This section describes a search for the pressure that brings the lattice parameter c of HC5SIO (P2_1/c) to 20.506 Å, with a tolerance of 0.080 Å. All runs use r2SCAN+D3(BJ) in the unnamed code. Only the settings 0, 1.5, 3, 4.5 and 6 GPa are available for runs.

The initial setting is 0 GPa, for which the calculation gives 21.503 Å.

Because pressure usually shortens the lattice parameters and the current value is too high, 3 GPa is chosen for the next run. It yields 20.320 Å.

With the target between the values found at 0 GPa and 3 GPa, the search continues at 1.5 GPa, where the result is 20.728 Å.

Neither 1.5 GPa nor 3 GPa gives a result within the tolerance, although the target of 20.506 Å lies between their results and no setting exists between them. The nearest result is 20.320 Å, obtained for 3 GPa. By straight-line interpolation, the target would be reached at about 2.3 GPa.